The target is a mean nearest-neighbour distance of 3.0335 Å for YZn (CsCl type), with a tolerance of 0.0010 Å. We vary the pressure and calculate each setting with PBEsol in VASP 6.6.1. For this question the available settings are 0, 0.5, 1 and 2 GPa. Intermediate values cannot be run.

The first run, at 0 GPa, gives 3.0482 Å.

The result so far is too high, and pressure usually brings the atoms closer together. On that basis the search continues with 0.5 GPa, which returns 3.0405 Å.

A straight line through the last two runs reaches the target at about 0.95 GPa. The nearest available setting is 1 GPa, which gives 3.0331 Å.

The result lies within the tolerance, which completes the search after three runs.